The biaxial strain in the (001) plane at which CoIr2Ru (C2/m) attains a chosen density

We next determine the biaxial strain in the (001) plane that gives CoIr2Ru (C2/m) a density of 16.930 g/cm³, within 0.040 g/cm³, through a series of PBE calculations in VASP 6.6.1. Runs are available at -1.6, -0.8, 0, +0.8 and +1.6 % and at no other settings.

Beginning at 0 %, we find 16.730 g/cm³. The value so far is too low. Since stretching a crystal usually lowers its density, the next run moved to -1.6 %, which gave 17.088 g/cm³. Following a straight line through the two most recent runs, we expect the target around -0.89 %. At -0.8 %, the nearest available setting, we obtain 16.909 g/cm³. This is within the tolerance of the target value, so the search ends here after three runs.